Goal: find the strain along [001] under uniaxial stress at which Si3SnO8 (Pmm2) has a uniaxial stress of 5.4 GPa within 1.0 GPa, using PET-MAD-S 1.6 calculations in UPET 0.3.1. Sampling is restricted to -2, -1, +1 and +2 %, with nothing in between.

With -2 % as the starting point, the value is -11.3 GPa. The value so far is too low. Since more stretching needs more tensile stress, the next run moves to +1 %, which gives 5.0 GPa. This falls within the tolerance, so the search for 5.4 GPa ends with two runs.